This entry follows a search among 11 crystals that contain aluminium for a formation energy of -0.2788 eV/atom, to within 0.0400 eV/atom. Each candidate was calculated in turn with MS2 in GPAW.

Previous calculations already provide the volume per atom for all candidates. They are collected in the table.

```
candidate             volume per atom (Å³)
Y2ScAlO6 (P-6m2)                    12.652
Al2InSb2As (P3m1)                   28.806
Al2InAsP2 (P3m1)                    22.826
AlPd (CsCl type)                    14.198
ScAl2GaN4 (P4mm)                     9.488
VAlRe2 (F-43m)                      14.024
Al2Pt (antifluorite)                17.171
Al2SbAs (P-4m2)                     25.990
AlIr (CsCl type)                    13.367
AlIn3P4 (P-43m)                     24.184
AlRe3 (Fm-3m)                       14.249
```

Among crystals that contain aluminium, a larger volume per atom has mostly gone with a higher formation energy in earlier results, and the search uses this.

Starting with AlPd, the calculated formation energy is -0.8943 eV/atom.

Too low, so we looked for a larger volume per atom. The choice is Al2Pt, whose volume per atom is 17.171 Å³, and the result is -0.8282 eV/atom.

That is too low, so a crystal with a larger volume per atom comes next: Al2InAsP2, with a volume per atom of 22.826 Å³. It gives -0.5230 eV/atom.

Drawing a straight line through the two most recent results gives a volume per atom of roughly 27.351 Å³. Among those left, Al2SbAs (25.990 Å³) is nearest, and its result is -0.3810 eV/atom.

A linear estimate from the last two results points to a volume per atom near 28.267 Å³. The closest remaining candidate is Al2InSb2As, at 28.806 Å³, which yields -0.2535 eV/atom.

With -0.2535 eV/atom, Al2InSb2As lies within tolerance, so the search ends after five runs.